Calculations with GFN1-xTB (tblite 0.8.0) are used to find the biaxial strain in the (110) plane that brings the minimum optical phonon frequency of GaInAsP (P-4m2) to 39.6 cm⁻¹, within 0.7 cm⁻¹. Calculations are available only at the following settings: -3.6, -2.4, -1.2 and 0 %.

The search starts at -3.6 %, giving 26.1 cm⁻¹. An extreme setting was tried first. Its result was too low, which leaves only the settings on one side of it. Of these, -2.4 % is run next and gives 31.7 cm⁻¹.

From a straight line through the last two runs, the target lies at about -0.7 %. The run at -1.2 %, the closest available setting, gives 35.8 cm⁻¹. The linear estimate is -0.1 %. The nearest setting, 0 %, is calculated next and gives 39.6 cm⁻¹. With this result inside the tolerance, the search concludes after four runs.